To find the biaxial strain in the (001) plane at which ZrSO (P4/nmm) has a minimum direct gap of 1.25 eV (within 0.01 eV), I ran a series of r2SCAN calculations in Quantum ESPRESSO. Before these calculations, the structures were relaxed with a different method, PBE. It should be said that the calculations are restricted to -1.5, -0.75, 0, +0.75 and +1.5 %.

At 0 %, the calculation gives 1.20 eV. This falls short of the target. To find out which direction raises it, a second run at -0.75 % was made, giving 1.15 eV. Drawing a straight line through the two most recent points puts the target near +0.75 %, so the next run is at +0.75 %, the closest setting available, and it yields 1.26 eV. This agrees with 1.25 eV within the tolerance, so no further runs are needed.